Among 8 crystals of space group P3m1 that contain tungsten, the search looks for one with a maximum zone-centre phonon frequency without LO shift of 448 cm⁻¹ (within 10 cm⁻¹). Each candidate is calculated separately with SevenNet-0 in SevenNet.

The table below lists the mean atomic mass of each candidate, which was known before the search began.

| candidate | mean atomic mass (u) |
|---|---|
| ZrWC | 96 |
| TaWMoP3 | 92 |
| TiWN | 82 |
| CrFe8W3 | 88 |
| CrW2MoN4 | 71 |
| TaWMoN3 | 84 |
| TiWC | 81 |
| TaWMoAs3 | 114 |

Within crystals of space group P3m1 that contain tungsten, previous results show an opposite trend between the two properties: as the mean atomic mass increases, the maximum zone-centre phonon frequency without LO shift mostly decreases. The next candidate is chosen with this in mind.

The search starts with CrW2MoN4, whose maximum zone-centre phonon frequency without LO shift turns out to be 639 cm⁻¹. To bring the result down, the search picks a crystal with a higher mean atomic mass: CrFe8W3 (88 u). It gives 446 cm⁻¹. The search stops here, since this crystal is the one that was looked for.